Using PBEsol in Quantum ESPRESSO 7.5, we look for the pressure at which the lattice parameter c of LiCoO2 (R-3m) equals 13.7452 Å to within 0.0100 Å. For this question the available settings are 0, 1.5, 3 and 6 GPa. Intermediate values cannot be run.

A first run at 3 GPa yields 13.6924 Å. The result so far is too low, and pressure usually shortens the lattice parameters. On that basis the search continues with 0 GPa, which returns 13.8186 Å. A straight line through the last two runs reaches the target at about 1.7 GPa. The nearest available setting is 1.5 GPa, which gives 13.7495 Å. With this result inside the tolerance, the search is complete. It took three runs in total.